This page records a search among 8 crystals of space group Pmm2 that contain oxygen for a density of 5.13 g/cm³, within 0.08 g/cm³. Each candidate is calculated in turn with AM05 in VASP 6.6.1.

Known values of mean atomic mass for all candidates are given in the following table.

| candidate | mean atomic mass (u) |
|---|---|
| BaZr2SnO6 | 53.45 |
| BaZr2GeO6 | 48.84 |
| ZrGeSn2O8 | 44.11 |
| BaSrZr2O6 | 50.34 |
| BaZr2PbO6 | 62.30 |
| ZrHf2GeO8 | 54.07 |
| Sr2ZrTiO6 | 41.03 |
| ZrHfSn2O8 | 52.93 |

Among crystals of space group Pmm2 that contain oxygen, a higher mean atomic mass has mostly been found together with a higher density in earlier results. The choice of the next candidate was guided by this. BaZr2GeO6 is calculated first, and its density comes out as 5.63 g/cm³. With the result above the target, ZrGeSn2O8 is calculated next, as its mean atomic mass of 44.11 u is lower. This yields 6.66 g/cm³. Against the rule of thumb, ZrGeSn2O8 led further from the target, which shows that more than the mean atomic mass matters. The search is continued nonetheless. With the result above the target, Sr2ZrTiO6 is calculated next, as its mean atomic mass of 41.03 u is lower. This yields 5.15 g/cm³. The search is complete at this point. The crystal sought is this one, found after three runs.